Screening crystals that contain phosphorus for a set value of minimum direct gap

Among 13 crystals that contain phosphorus, one is sought whose minimum direct gap equals 2.7 eV to within 0.1 eV. Candidates are calculated one by one with WC in Elk. Relaxation of the structures was done separately, with PBEsol, before the present calculations. The mean atomic mass of each candidate is already known and is listed below.

| candidate | structure | mean atomic mass (u) |
|---|---|---|
| AlIn2SbP2 | Imm2 | 73.39 |
| GaP | wurtzite | 50.35 |
| AlP | wurtzite | 28.98 |
| Al4SbAsP2 | Pmm2 | 45.82 |
| KMgP | P4/nmm | 31.46 |
| InBSbP | R3m | 69.59 |
| CaCd2P2 | P-3m1 | 65.37 |
| AlGa2AsP2 | P3m1 | 50.55 |
| Al2GaP3 | P3m1 | 36.10 |
| GaP | R-3m | 50.35 |
| BaLiP | P-6m2 | 58.41 |
| BP | wurtzite | 20.89 |
| KZnP | P-6m2 | 45.15 |

Among crystals that contain phosphorus, a higher mean atomic mass has mostly gone with a smaller minimum direct gap in earlier results. The choice of candidates follows this.

For the first candidate, AlP, the calculated minimum direct gap is 2.3 eV. To raise the value, a candidate with a lower mean atomic mass is taken: BP, at 20.89 u. The result is 2.7 eV. The target was 2.7 eV. This crystal meets it within the tolerance, so the search stops here.